**Band gap screening across crystals that contain zirconium**

Among 11 crystals that contain zirconium, a crystal with a band gap of 0.691 eV ± 0.100 eV is sought. Candidates are calculated one by one with LDA in PySCF. All structures had been relaxed with PBEsol before these calculations. Known mean atomic mass of the candidates:

```
candidate	mean atomic mass (u)
SrZrO3 (cubic perovskite)	45.4
ZrO2 (P4_2/nmc)	41.1
YbZrWO6 (P4mm)	60.5
Zr3Co3SiGe2 (P-6)	69.3
Zr2Si3GeN8 (R3m)	32.2
ZrTaGe2 (Pmm2)	104.4
ZrS2 (P4_2/nmc)	51.8
ZrCu2Sb2 (P-3m1)	92.4
ZrSiO4 (Cmmm)	30.6
ZrSe2 (P4_2/nmc)	83.1
ZrCu2Bi2 (P-3m1)	127.3
```

Earlier results for crystals that contain zirconium show that those with a higher mean atomic mass mostly have a smaller band gap. This guides the choice of candidates. The first candidate is ZrSe2. Its band gap comes out as 0.301 eV. The result is too low. Zr3Co3SiGe2, with a lower mean atomic mass of 69.3 u, follows and gives 0.000 eV. With Zr3Co3SiGe2 the result moved away from the target. The dependence on mean atomic mass is only approximate, and further candidates are tried. Since the result falls short of the target, the search turns to ZrS2, whose mean atomic mass is lower, at 51.8 u. Its result is 0.664 eV. This is within the tolerance of the target, so this crystal is the one sought.